The search concerns 9 crystals that contain tellurium, and the goal is a minimum direct gap of 0.938 eV, within 0.100 eV. With PBE in FLEUR, the candidates are calculated one at a time. The structures used here are those obtained from a preceding relaxation with r2SCAN. As a guide, the known mean atomic mass of each candidate is collected in the table that follows.

| candidate | structure | mean atomic mass (u) |
|---|---|---|
| MgZn3Te4 | Amm2 | 91.4 |
| Mg6WTeO12 | R-3 | 32.5 |
| HfTeH2O6 | R-3 | 40.4 |
| CdPbTe2 | I4/mcm | 143.7 |
| HfTeS | R3m | 112.7 |
| BeTe | zinc blende | 68.3 |
| ZrTeH2O6 | R-3 | 31.7 |
| Pb4TeSeS2 | C2/m | 137.4 |
| La2BeSb2Te | P-6m2 | 109.7 |

Earlier results for crystals that contain tellurium show that those with a higher mean atomic mass mostly have a smaller minimum direct gap. This trend guides the choice of candidates.

The search starts with BeTe. Its minimum direct gap is 3.640 eV. Being too high, the value points to a higher mean atomic mass. Accordingly, CdPbTe2 (143.7 u) is calculated next, giving 0.417 eV. Fitting a straight line to the last two results gives about 131.5 u as the mean atomic mass for the target. With 137.4 u, Pb4TeSeS2 is the nearest candidate left, and it comes out at 0.534 eV. Since the value falls short of the target, the search moves to La2BeSb2Te, whose mean atomic mass of 109.7 u is lower. Its result is 0.926 eV. The crystal sought is therefore this one, found within the tolerance of the target after four runs.